# Worked example: the biaxial strain in the (001) plane at which GaAlAs2 (P-4m2) reaches a given band gap

Here the biaxial strain in the (001) plane is varied until the band gap of GaAlAs2 (P-4m2) lies within 0.02 eV of 1.57 eV. Every run uses G0W0@PBE and the program VASP. All geometries were taken from earlier relaxations with PBEsol. Runs are available at -4.5, -3, -1.5 and 0 % only, so the answer must be sought among these settings.

The opening run is made at 0 %, and it returns 1.77 eV. The opening run, at an extreme setting, gave too high a value. That leaves settings on a single side. Next is -1.5 %, with a result of 1.70 eV. A straight line through the last two runs reaches the target at about -4.3 %. The nearest available setting is -4.5 %, which gives 1.42 eV. The straight line through the last pair of points crosses the target at about -2.9 %, so the next run is at -3 %, the nearest setting. It yields 1.57 eV. This meets the target of 1.57 eV within the tolerance, and the search ends after four runs.